At which share of Nb replaced by Ta does the lattice parameter a of Nb3W3C5 (Cm) reach 5.3319 Å, within 0.0006 Å? Calculations with PET-OMAD-S in UPET 0.3.1 answer this. For this question the available settings are 0, 33.3, 66.7 and 100 %, and the answer must be drawn from among them.

A first calculation at 66.7 % yields 5.3253 Å.

The value is too low. Since one run alone does not show which way to go, we make a second at 100 %, which gives 5.3213 Å.

A straight line through the last two points meets the target at about 12 %. The nearest available setting, 0 %, yields 5.3323 Å.

This lies within the tolerance of the target, so the search ends after three runs.